Question: which of 12 crystals of space group I4/mmm has a density of 16.63 g/cm³, within 0.40 g/cm³? Density was calculated one candidate at a time with r2SCAN in the unnamed code.

Mean atomic mass is available for all candidates beforehand:

```
candidate    mean atomic mass (u)
ReGe2                      110.49
AgAu3                      174.69
In5Sb3                     117.42
Nb3Cu2                      81.16
Pt2Si                      139.41
Nb4VN5                      49.26
Mg4Bi2O                     75.88
Pt2Ge                      154.26
AgSn3                      116.00
Sr2Ti2P2OF2                 42.99
MoSi2                       50.71
Pt2Sn                      169.62
```

Among crystals of space group I4/mmm, a higher mean atomic mass has mostly gone with a higher density in earlier results, so the search uses that. Starting with Pt2Ge, the density comes out as 15.43 g/cm³. Too low. Moving to a higher mean atomic mass, I ran Pt2Sn (mean atomic mass 169.62 u) and got 14.61 g/cm³. Pt2Sn goes the wrong way relative to the trend. Mean atomic mass alone does not decide the outcome. Since the value is too low, a higher mean atomic mass is needed. AgAu3, with 174.69 u, gives 16.62 g/cm³. This crystal meets the target within the tolerance. Total: three runs.